Which of 9 sheets that contain lead has an ionisation energy of 6.817 eV, within 0.090 eV? Candidates are calculated one by one, using LDA in GPAW 26.7.0. Relaxed structures from rev-vdW-DF2 served as the starting point for these calculations.

For each candidate, the band gap from previous calculations is tabulated below.

```
candidate,form,band gap (eV)
PbHClO,2 layers,2.717
PbSeO3,2 layers,3.100
PbBi2Te4,"parallel, Te over Bi",0.665
MgPbO2,4 layers,1.928
PbSe,3 layers,0.855
PbCl2,"parallel, Cl over a deeper Cl",2.678
PbI2,3 layers,2.206
Sn2PbO3,2 layers,1.362
PbBr2,"parallel, Br over Pb",2.494
```

For sheets that contain lead, previous results indicate that the ionisation energy is mostly higher where the band gap is larger. The choice of the next candidate follows this trend.

The first candidate is PbCl2, with an ionisation energy of 7.117 eV. Being too high, this points towards a smaller band gap. The candidate PbI2, with a band gap of 2.206 eV, gives 6.102 eV. The straight line through the two latest results meets the target at a band gap of about 2.538 eV. Among the remaining crystals PbBr2, with 2.494 eV, is closest, and its result is 6.837 eV. This is the crystal sought, and the search ends after three runs.